## Adjusting the share of Zn replaced by Fe to set the lattice parameter c of ZnS (wurtzite)

Let us ask at what share of Zn replaced by Fe the lattice parameter c of ZnS (wurtzite) equals 6.2840 Å, allowing a tolerance of 0.0020 Å. The answer comes from calculations with MACE-MPA-0, made in MACE. Calculations are available only at the following settings: 0, 5.56, 12.5 and 25 %.

The search starts at 5.56 %, where the calculation gives 6.2989 Å. Since the value is too high and a single run gives no direction, a further run follows at 12.5 %. It gives 6.2836 Å. This lies within the tolerance of the target, so the search ends after two runs.